We look for a crystal with a change in volume per atom of 1.9 %, give or take 0.1 %, among 12 cadmium-doped crystals that contain sulfur. The change in volume per atom is computed for one candidate after another, with r2SCAN+D3(BJ) in the unnamed code. We already have the distance to the site's neighbours for all candidates from earlier calculations. Here they are:

| candidate | crystal structure | defect | mean distance to neighbours (Å) |
|---|---|---|---|
| Zn2In2S5 | R3m | Cd-doped, cell of 36 atoms | 2.503 |
| Ga2S3 | P6_1 | Cd-doped, cell of 30 atoms | 2.517 |
| GaS | R-3m | Cd-doped, cell of 28 atoms | 2.527 |
| CuBS2 | I-42d | Cd-doped, cell of 40 atoms | 2.450 |
| As2S3 | P2_1/c | Cd-doped, cell of 40 atoms | 2.553 |
| Bi2Sb2Te5S | Cm | Cd-doped, cell of 30 atoms | 3.058 |
| ZnCu2SiS4 | Pmn2_1 | Cd-doped, cell of 32 atoms | 2.508 |
| Al8Se5S3 | P3m1 | Cd-doped, cell of 48 atoms | 2.612 |
| InS | Pnnm | Cd-doped, cell of 32 atoms | 2.647 |
| ZnGa2S4 | P-42m | Cd-doped, cell of 28 atoms | 2.493 |
| WS2 | P6_3/mmc | Cd-doped, cell of 24 atoms | 2.556 |
| SnS2 | P6_3mc | Cd-doped, cell of 54 atoms | 2.617 |

Among cadmium-doped crystals that contain sulfur, a larger distance to the site's neighbours has mostly gone with a smaller change in volume per atom in earlier results. We use that to guide the choice.

Our first calculation is for Cd-doped As2S3 and gives -0.5 %. Below the target. Cd-doped CuBS2 has a smaller distance to the site's neighbours, 2.450 Å, and gives 1.9 %. That matches the target of 1.9 %, and the search ends after two runs.